SrSnO3 (Imma): lattice parameter b as a function of share of O replaced by S

A search was made for the share of O replaced by S that brought the lattice parameter b of SrSnO3 (Imma) to 8.27 Å, within 0.03 Å, using calculations with PBEsol in the unnamed code. Runs were possible only at the following settings: 0, 2.78, 4.17 and 16.67 %.

The search began at 16.67 %, where the result was 8.90 Å. Because the opening run sat at an extreme of the range and its result exceeded the target, the search continued from the one side left open. Setting 2.78 % was tried next and yielded 8.19 Å. Drawing a straight line through the two most recent results gave an estimate of about 4.3 %. At 4.17 %, the nearest setting available, the value was 8.27 Å. This met the target of 8.27 Å within the tolerance, and no further runs were made.